Here we search among 9 crystals that contain zirconium for one with a minimum direct gap of 1.158 eV, within 0.080 eV. Each candidate is calculated in turn with PBEsol in SIESTA. Earlier calculations provide the formation energy of every candidate. We collect them in the following table.

```
candidate	structure	formation energy (eV/atom)
ZrSnO4	P2/c	-2.520
Zr2SN2	P6_3/mmc	-2.063
Sr2ZrTiO6	P4mm	-3.502
ZrHfS4	Pc	-1.706
ZrGeO4	P-4m2	-2.398
ZrGeO3	cubic perovskite	-2.208
SrZrAl2O6	P4/mmm	-3.144
BaZr2PbO6	P4/mmm	-3.057
SrZr2PbO6	Fm-3m	-3.042
```

For crystals that contain zirconium, earlier results suggest that the minimum direct gap is mostly smaller where the formation energy is higher. We let this guide the search.

For the first candidate, SrZr2PbO6, the calculation gives 3.037 eV. To bring the result down, we choose Zr2SN2, whose formation energy is higher at −2.063 eV/atom. The calculation gives 1.563 eV. From the last two results, a straight line reaches the target at a formation energy of about −1.794 eV/atom. We take ZrHfS4 (−1.706 eV/atom), the nearest remaining candidate, and get 1.182 eV. The value agrees with the target within the tolerance, and the search is complete after three runs.